The question addressed here is which biaxial strain in the (0001) plane brings the band gap of In4Se3S (R3m) to 0.157 eV, to within 0.020 eV, and it is answered by a series of PBE+D3(BJ) calculations with CP2K. Only the settings -2.4, -1.6, -0.8 and 0 % are admissible in the runs, which means that the search proceeds over these values alone.

At -2.4 %, the starting point of the search, the result is 0.613 eV. With the first run placed at the outermost setting and its result above the target, every remaining candidate lies on one side. The next step is -0.8 %, and it gives 0.320 eV. The linear estimate from the last two runs places the target at roughly +0.09 %, so the next run is made at 0 %, the nearest setting available. It gives 0.168 eV. Since this falls inside the tolerance, the search ends, after three runs in total.